Calculations with PET-OMat-S in UPET were used to find the pressure giving CaZrPd4Bi2 (R-3m) a lattice parameter c of 23.432 Å, within 0.050 Å. Only the settings 0, 2, 4 and 8 GPa were available for the runs.

The first run, at 4 GPa, gave 23.817 Å. The result up to this point was too high, and pressure usually shortens the lattice parameters. The search therefore went on with 8 GPa, which gave 23.408 Å. The value lay within the tolerance, which ended the search. By interpolation, 23.432 Å itself corresponded to about 7.77 GPa.